We want to find, among 12 films that contain selenium, one whose ionisation energy is 4.52 eV to within 0.07 eV. Each candidate is calculated in turn with PW91 in GPAW 26.7.0. Structure relaxation was done separately with PBE before the calculations shown here. Below is the band gap of every candidate as obtained in earlier calculations.

```
candidate,crystal structure,film,band gap (eV)
ZnCd2SeS2(010),Imm2,8.3 Å,1.5
GeSn2Te2Se(010),P2_1/m,8.7 Å,0.7
K2Au2GeSe4(010),–,"10 Å, Se at the surface",1.4
MgZn3Se2S2(11-20),P3m1,8.0 Å,2.3
ZrCdSeC(11-20),P3m1,8.0 Å,0.9
Mg2SeS(11-20),P3m1,8.3 Å,3.1
K6Au6Ge3Te4Se8(010),–,"10 Å, Te at the surface",1.3
Zn2TeSe(11-20),R3m,4.2 Å,2.3
ZnCdSeS(11-20),P3m1,4.1 Å,2.7
MnCdSe2(11-20),R3m,8.6 Å,0.5
ZnCd3Te2Se2(010),Cm,6.6 Å,1.5
Pb3TeSe2(100),Immm,8.9 Å,0.9
```

The choice is guided by a pattern seen in earlier results for films that contain selenium: a larger band gap mostly comes with a higher ionisation energy. Starting with K6Au6Ge3Te4Se8(010), the ionisation energy is 4.98 eV. Because the result is too high, we choose GeSn2Te2Se(010) next, whose band gap of 0.7 eV is smaller. Its value is 4.49 eV. With 4.49 eV, GeSn2Te2Se(010) meets the target of 4.52 eV, and the search ends after two runs.